### Density across crystals that contain selenium: finding a suitable candidate

We look among 13 crystals that contain selenium for one with a density of 4.7 g/cm³, to within 0.2 g/cm³. Each candidate is calculated separately with PBEsol in VASP 6.6.1.

The table below gives the known mean atomic mass of each candidate.

```
candidate,structure,mean atomic mass (u)
HgPbSe2,R-3m,141
Zn2Cd3Se2S3,R3m,72
InAgSe2,P4/nmm,95
BaW2Se6,C2/m,109
Pb3SeS2,I4/mmm,127
CdSn2TeSe2,C2,106
Bi4Se3,R-3m,153
Mg4CdSe2S3,R3m,46
Ba4Ge2Te3Se4S,Pm,102
BeCd2SeS2,Imm2,63
Al3InAg4Se8,C2,79
Sn6Te5Se,P2/m,119
MgGeSe3,R-3,67
```

For crystals that contain selenium, previous results indicate that the density mostly rises with the mean atomic mass: a higher mean atomic mass tends to mean a higher density. The choice of candidate follows this trend.

1. Run 1: HgPbSe2, giving 9.2 g/cm³.
2. That is above the target, so the next candidate should have a lower mean atomic mass: BeCd2SeS2, whose mean atomic mass is 63 u. It gives 4.8 g/cm³.

That meets the requirement, and this crystal is the one the search was after. The search took two runs.